For TiCoSi (P-62m), I searched for the biaxial strain in the (0001) plane that gives a volume per atom of 12.64 Å³ within 0.01 Å³, using r2SCAN in the unnamed code. Only -0.5, 0, +0.5 and +1 % can be run, and nothing in between.

Starting at 0 % gives 12.71 Å³. The last value is too high, and stretching a crystal usually gives it more volume. The next setting is therefore −0.5 %, with a result of 12.64 Å³. This meets the target within the tolerance. Total: two runs.